The task is to find out at which biaxial strain in the (001) plane the in-plane stress of CaCu2O2 (I4_1/amd) equals -1.2 GPa, within 0.2 GPa, using calculations with PBE in VASP. The available settings are -2, -1, +1 and +2 %, and runs can only be done at these values.

The first run, at +1 %, gives 0.8 GPa.

The current result is too high. We can use what we know, namely that more stretching needs more tensile stress, to pick -2 % as the next setting. It gives -1.8 GPa.

The linear estimate from the last two runs is about -1.3 %. The closest setting we can use is -1 %, which gives -0.9 GPa.

Between -2 % and -1 % there are no other settings to try, and the target of -1.2 GPa falls between their results. Neither result is within the tolerance, though. The best we have is -1 %, at -0.9 GPa. A straight-line estimate puts the target at about -1.3 %.

For an overview, the following table collects all the runs in the order they were carried out.

```
strain (%)  in-plane stress (GPa)
1                             0.8
-2                           -1.8
-1                           -0.9
```